## Finding the share of N replaced by C that gives YSc2Al2InN6 (P1) a target lattice parameter a

We look for the share of N replaced by C at which YSc2Al2InN6 (P1) has a lattice parameter a of 5.1975 Å, within 0.0100 Å, and run PBE calculations in the unnamed plane-wave code to find it. For this question, the data set offers runs at 0, 5.56, 8.33 and 16.67 % and nowhere else.

At 8.33 %, the first calculation yields 5.1498 Å. Since the value is too low and one run gives no direction, the next run goes to 16.67 %. It returns 4.9461 Å. A straight line through the last two runs reaches the target at about 6.4 %. The nearest available setting is 5.56 %, which gives 5.1654 Å. The direction is right but the step is too small. A run further on, at 0 %, gives 5.2033 Å. The result is close enough to the target, and no further run is needed.